Search over biaxial strain in the (0001) plane for a chosen birefringence of NaNbO3 (R-3)

Calculations with PBEsol in the unnamed plane-wave code are used to find the biaxial strain in the (0001) plane at which NaNbO3 (R-3) has a birefringence of -0.4147, within 0.0010. The workflow accepts -2, -1, 0, +1 and +2 % as settings and no others.

The first run, at -2 %, gives -0.4099.

With the first run at an end of the range and its value too high, only one direction is left to explore. The workflow continues with -1 %: -0.4143.

The result matches the target -0.4147 within the tolerance, so no further runs are needed.